To find the biaxial strain in the (110) plane that gives Ba2ZrSnO6 (P4/mmm) a volume per atom of 15.309 Å³ within 0.040 Å³, I ran a series of LAK calculations with VASP. I could run the calculations only at the following settings: 0, +1.2, +2.4 and +3.6 %.

I began at 0 %, which gave 14.800 Å³. The last result was too low, and because stretching a crystal usually gives it more volume, the following run used +1.2 %. It returned 15.045 Å³. A straight line through the last two runs reaches the target at about +2.5 %. The nearest available setting is +2.4 %, and it gave 15.298 Å³. This falls within the tolerance, and the search was complete.